Target: a band gap of 3.7 eV, within 0.2 eV. Candidates: 13 crystals of space group R-3. Each is calculated in turn with LDA, using FLEUR. Before these calculations, each structure was relaxed with PBEsol.

The table lists the known mean atomic mass of each candidate.

| candidate | mean atomic mass (u) |
|---|---|
| MgSiO3 | 20.1 |
| GaInO3 | 46.5 |
| Cu2IrReN6 | 59.0 |
| MgSnO3 | 38.2 |
| Sc2O3 | 27.6 |
| La2ZrZnO6 | 53.0 |
| TaNbAg2O6 | 58.6 |
| CdTiO3 | 41.7 |
| CdGeO3 | 46.6 |
| MgGeO3 | 29.0 |
| NiPtF6 | 46.0 |
| Ba2BiSbO6 | 70.1 |
| Hf3CN | 112.3 |

In earlier results for crystals of space group R-3, mean atomic masses and band gaps mostly move in opposite directions. A higher mean atomic mass thus suggests a smaller band gap. For TaNbAg2O6, the first candidate, the band gap is 1.4 eV. The result is below the target. A lower mean atomic mass is needed, so Sc2O3 (27.6 u) comes next and gives 4.0 eV. By a straight line through the last two points, the target lies near a mean atomic mass of 31.2 u. MgGeO3, with 29.0 u, comes closest and gives 3.9 eV. That is the crystal we were looking for, found after three runs.